The effective electron mass of crystals that contain gallium: a targeted search

Aim of this experiment: find, among 9 crystals that contain gallium, one with an effective electron mass of 0.091 mₑ (tolerance 0.008 mₑ). Method: MS2 in GPAW 26.7.0, one candidate after the other. All structures come from a preceding relaxation carried out with PBEsol.

Previous calculations provide the band gap of all candidates, and we summarise them in the table that follows.

| candidate | band gap (eV) |
|---|---|
| Lu2AlGaO6 (R3) | 4.38 |
| GaAlP2 (P3m1) | 1.92 |
| GaAlAs2 (P3m1) | 1.17 |
| GaAlSb2 (P3m1) | 0.49 |
| Ga3AsP2 (Cm) | 1.45 |
| Al2GaInSbAsP2 (Pm) | 0.69 |
| AlGa2As3 (Cm) | 1.24 |
| GaAlN2 (P3m1) | 3.09 |
| GaAlN2 (P-4m2) | 3.06 |

Previous results for crystals that contain gallium suggest a rule we can use here: a larger band gap mostly comes with a larger effective electron mass. We pick candidates accordingly.

The first calculation, for GaAlN2 (P-4m2), gives 0.243 mₑ. Since we are above the target, we move to a smaller band gap. GaAlAs2, at 1.17 eV, gives 0.095 mₑ. This crystal is therefore the one we were looking for, and the search ends after two runs.